The task is to locate the biaxial strain in the (001) plane for which the mean nearest-neighbour distance of KMnP (P4/nmm) equals 2.591 Å, with a tolerance of 0.002 Å. All runs use PBE in VASP 6.6.1. Runs can be carried out at -3, -1.5, 0, +1.5 and +3 %, and at no other settings.

Starting at 0 %, the calculation returns 2.614 Å. It is known that stretching a crystal usually moves its atoms apart. With the current value too high, the search therefore continues at -1.5 %, where the result is 2.602 Å. Drawing a straight line through the two most recent results puts the target near -2.9 %. The closest setting that can be used, -3 %, yields 2.592 Å. This lies within the tolerance, and the search ends.